**Screening of crystals of three elements by formation energy**

Among 13 crystals of three elements, a crystal with a formation energy within 0.1000 eV/atom of -0.5409 eV/atom is sought. Each candidate is calculated in turn with SevenNet-l3i5, using SevenNet.

Values of the mean nearest-neighbour distance for all candidates were available from earlier calculations and are collected below.

| candidate | structure | mean nearest-neighbour distance (Å) |
|---|---|---|
| Mg5ZnO6 | R3 | 1.9933 |
| Cu3Pd3Sn2 | R-3m | 2.6599 |
| Mg3ZnO4 | R-3m | 2.1280 |
| AlGa3P4 | P3m1 | 2.3805 |
| Mg5ZnO6 | P31m | 1.9935 |
| Hf7TiC5 | Cm | 2.2196 |
| LaScAl4 | Pmma | 2.8963 |
| PdIrRe6 | P-6m2 | 2.6996 |
| Hg3AsP | P-6m2 | 2.6280 |
| Ga2FePt | P4/mmm | 2.5505 |
| Sn2Se3S | R-3m | 2.6963 |
| Al2Cu3Ag3 | R-3m | 2.5594 |
| Ta2VN3 | R32 | 2.1903 |

Earlier results for crystals of three elements show that those with a larger mean nearest-neighbour distance mostly have a higher formation energy. This trend guides the choice of candidates.

We start with Sn2Se3S, which gives -0.3401 eV/atom. This is too high, so a crystal with a smaller mean nearest-neighbour distance is next: Hg3AsP, with a mean nearest-neighbour distance of 2.6280 Å. It gives 0.2282 eV/atom. Hg3AsP does not follow the expected trend: its result moved away from the target. Other factors besides the mean nearest-neighbour distance matter, and further candidates are calculated. Being above the target, this calls for a smaller mean nearest-neighbour distance. AlGa3P4, at 2.3805 Å, gives -0.4727 eV/atom. This crystal satisfies the tolerance and is the one looked for, and the search concludes after three runs.